Worked example: which pressure yields the wanted density for H5SeC9ClO (P-1)

Problem: at which pressure does the density of H5SeC9ClO (P-1) reach 2.02 g/cm³, within 0.02 g/cm³? We answer this with calculations using HSE06+D3 in VASP 6.6.1. The allowed settings are 0, 1, 2 and 4 GPa, and no others.

A first calculation at 2 GPa yields 2.28 g/cm³. We have a value that is too high. It is known that pressure raises the density. That points the search toward 0 GPa. With 0 GPa we obtain 2.01 g/cm³. The tolerance is met. The search took two runs.